Aim: among 10 aluminium-doped crystals that contain carbon, find one with a maximum gap near the Fermi level of 1.2 eV (tolerance 0.1 eV). Each candidate is calculated in turn with r2SCAN, using VASP. Earlier calculations already give the change in volume per atom of every candidate. Listed below.

```
candidate  crystal structure                      defect  change in volume (%)
ZrC                   P6_3mc  Al-doped, cell of 36 atoms                  -1.4
Si4SnC5                   Cm  Al-doped, cell of 30 atoms                   1.0
TiSiC2                  P3m1  Al-doped, cell of 36 atoms                   0.7
CaMgC2O6                 R-3  Al-doped, cell of 40 atoms                   1.9
SiC                   P6_3mc  Al-doped, cell of 32 atoms                   1.0
C                    diamond  Al-doped, cell of 54 atoms                   3.4
SnC              zinc blende  Al-doped, cell of 32 atoms                  -1.6
Si7SnC8                F-43m  Al-doped, cell of 32 atoms                   0.9
Si5SnC6                 P31m  Al-doped, cell of 36 atoms                   0.9
SiPbC2                  P3m1  Al-doped, cell of 36 atoms                   0.6
```

Within aluminium-doped crystals that contain carbon, earlier results suggest that a larger change in volume per atom mostly means a larger maximum gap near the Fermi level. Candidates picked with that in mind.

1. Began with Al-doped SiC and got 2.4 eV.
2. Result above target. Next candidate Al-doped SiPbC2, whose change in volume per atom of 0.6 % is smaller. It gives 0.5 eV.
3. The last two results, joined by a straight line, meet the target at a change in volume per atom of about 0.7 %. Of the remaining crystals, Al-doped TiSiC2 (0.7 %) is closest. It gives 1.2 eV.

This crystal meets the target of 1.2 eV. Search ended after three runs.